Problem: from 12 crystals of three elements, find a crystal with a density of states near the Fermi level of 0.421 states/eV per atom (tolerance 0.010 states/eV per atom). The density of states near the Fermi level is computed with SCAN in GPAW for one candidate at a time. The structures were not relaxed with the method used here but were obtained earlier with rev-vdW-DF2. The mean atomic mass of each candidate is known beforehand. The values are:

```
candidate  structure  mean atomic mass (u)
Cu2AsCl         P4mm                 59.37
ReWTe4         P-6m2                146.74
ZrMoTe4        P-6m2                116.26
GaCuO2          P4mm                 41.32
Ga2Ge2Te5      P-3m1                102.52
NbMoTe4        P-6m2                116.54
Ga2Ge2Se5      P-3m1                 75.51
TaWSe4         P-6m2                113.45
ReTeS          P-6m2                115.29
GaAuO2          P4mm                 74.67
SiGe3C2         P3m1                 45.00
TaWTe4         P-6m2                145.86
```

For crystals of three elements, earlier results indicate that a higher mean atomic mass mostly goes with a higher density of states near the Fermi level. The search uses this relation.

The calculation for Ga2Ge2Se5, the first candidate, gives a density of states near the Fermi level of 0.144 states/eV per atom.

The value is too low. Moving to a higher mean atomic mass, we calculate TaWTe4, whose mean atomic mass is 145.86 u, and obtain 0.505 states/eV per atom.

Since the value exceeds the target, we turn to a crystal with a lower mean atomic mass, NbMoTe4 (116.54 u). Its result is 0.527 states/eV per atom.

The rule of thumb fails for NbMoTe4, whose result moved away from the target. The mean atomic mass is a guide, not a complete description, and further candidates are needed. A candidate with a lower mean atomic mass should bring the value down. The next one is Ga2Ge2Te5, whose mean atomic mass is 102.52 u, and it gives 0.354 states/eV per atom.

The last two points, taken on a straight line, give about 107.95 u as the mean atomic mass for the target. The nearest remaining crystal is TaWSe4, at 113.45 u, and it yields 0.415 states/eV per atom.

With a result this close to 0.421 states/eV per atom, this crystal is the one looked for, and the search is complete.